Which of 13 crystals of space group R3m that contain sulfur has a density of 4.8 g/cm³, within 0.2 g/cm³? The density is calculated with PET-MAD-S 1.6 in UPET 0.3.1, one candidate at a time.

The mean atomic mass of each candidate, known beforehand, is listed here.

| candidate | mean atomic mass (u) |
|---|---|
| Cd5Te2SeS2 | 96.03 |
| ZnBeS2 | 34.63 |
| AlAgSeS | 61.47 |
| K4TaNb3S12 | 50.04 |
| Sn4SeS7 | 64.85 |
| Cd6Hg2Te6SeS | 122.02 |
| Zn3Cd2Se2S3 | 67.51 |
| Cu3AsSe3S | 66.82 |
| CuInS2 | 60.62 |
| Hf4Te3SeS4 | 108.66 |
| Mg2Cd2HgS5 | 63.43 |
| Re3MoTe4S4 | 107.77 |
| Hg5SeS4 | 121.02 |

For crystals of space group R3m that contain sulfur, earlier results indicate that the density is mostly higher where the mean atomic mass is higher. The choice of candidates follows this trend. The first candidate is ZnBeS2, with a density of 3.4 g/cm³. That is too low, so a crystal with a higher mean atomic mass comes next: AlAgSeS, with a mean atomic mass of 61.47 u. It gives 4.4 g/cm³. From a straight line through the last two points, the target lies at a mean atomic mass of about 72.21 u, so Zn3Cd2Se2S3, the nearest remaining candidate at 67.51 u, is next and gives 4.9 g/cm³. This crystal fits the requirement within the tolerance, which completes the search after three runs.